Pressure required for a chosen volume per atom in HfSnPb2O6 (P4/mmm)

We looked for the pressure that brings the volume per atom of HfSnPb2O6 (P4/mmm) to 12.832 Å³ (tolerance 0.060 Å³), calculating with revTPSS in VASP. The settings open to us are limited to 0, 5, 10, 15 and 20 GPa.

The first run, at 0 GPa, gives 13.772 Å³. At this stage the value is too high. Given that pressure lowers the volume per atom, the next setting is 10 GPa, at 13.082 Å³. Drawing a straight line through the last two results suggests about 13.6 GPa. The nearest setting we can use is 15 GPa, giving 12.798 Å³. Close enough to 12.832 Å³, so the search is complete.